**Searching crystals that contain selenium for a wanted minimum direct gap**

This entry follows a search through 13 crystals that contain selenium for a minimum direct gap of 0.6 eV, within 0.1 eV. Each candidate is calculated in turn with HSE06, using VASP. All geometries were relaxed with PBEsol first, and the values here were calculated on those.

For each candidate, the mean atomic mass is already available:

```
candidate      structure  mean atomic mass (u)
Zn3Te2Se            Imm2                    88
Mg2Zn3SeS4           R3m                    45
Pb2SeS              P4mm                   131
Cd3Hg3Se5S          P3m1                   114
Cd4Hg4SeS7            Pm                    97
ZnCdCu4Si2Se8         Pm                    70
Cu2Se              Pn-3m                    69
Mg3ZnSe4            P3m1                    57
Cd2SeSO8            Amm2                    39
ZnBe3Se2S2           R3m                    39
SrSe           rock salt                    83
Zn2Pb2TeSe3           Pm                   114
Zn10TeSe8S            Cm                    72
```

The choice is guided by earlier results for crystals that contain selenium, where the minimum direct gap is mostly smaller when the mean atomic mass is higher.

Starting with Cd4Hg4SeS7, we get 1.1 eV. Too high. We move to a higher mean atomic mass and try Cd3Hg3Se5S (114 u), which gives 0.6 eV. This crystal is the one we were after, and the search ends.